## Selecting from crystals of space group R-3m a crystal of given Debye temperature

This section follows a search among 8 crystals of space group R-3m for a Debye temperature of 515.3 K, within 10.0 K, in which the candidates are calculated one at a time with MACE-MPA-0 in MACE.

Previous calculations have already established the volume per atom of the candidates, and these values are listed here.

```
candidate   volume per atom (Å³)
Y4CdAgHg2                 25.578
ZrMoN2                    11.308
Nb2NiIrSi2                16.399
Ga2Fe3Mo3                 13.570
Hf2Ta3N5                  11.197
AlIn4N5                   12.060
HfVO4                     10.086
AgW3                      15.966
```

Earlier results for crystals of space group R-3m show that those with a larger volume per atom mostly have a lower Debye temperature. This guides the choice among the candidates.

We begin with Y4CdAgHg2, for which the calculation gives 207.2 K. As the last result is too low, we move to AlIn4N5, whose volume per atom is smaller at 12.060 Å³, and obtain 516.4 K. With this value inside the tolerance, the crystal in question has been found.